## Screening crystals of space group P6/mmm by maximum atomic spin moment

Among 9 crystals of space group P6/mmm, we search for a maximum atomic spin moment of 1.50 μB, with a tolerance of 0.07 μB. The maximum atomic spin moment is calculated for one candidate after another, with PBE in VASP. For each candidate, the density of states near the Fermi level is already known from earlier calculations. The table shows these values.

```
candidate  DOS within 0.2 eV of the Fermi level (states/eV per atom)
YNi5                                                            1.01
YCo5                                                            1.59
NdPt5                                                           1.73
ScFe5                                                           0.91
HfAl2Co3                                                        0.83
LaRu3Pb2                                                        1.19
LuCo3P2                                                         0.63
TiGa2                                                           0.85
LuNi5                                                           1.02
```

Among crystals of space group P6/mmm, a higher density of states near the Fermi level mostly goes with a larger maximum atomic spin moment. This is known from earlier results. It guided my choice. Our first candidate is LaRu3Pb2, with a calculated maximum atomic spin moment of 0.39 μB. The result is below the target. The next candidate should have a higher density of states near the Fermi level. We choose YCo5, at 1.59 states/eV per atom. It gives 1.53 μB. This is within the tolerance of the target. So this is the crystal we were looking for.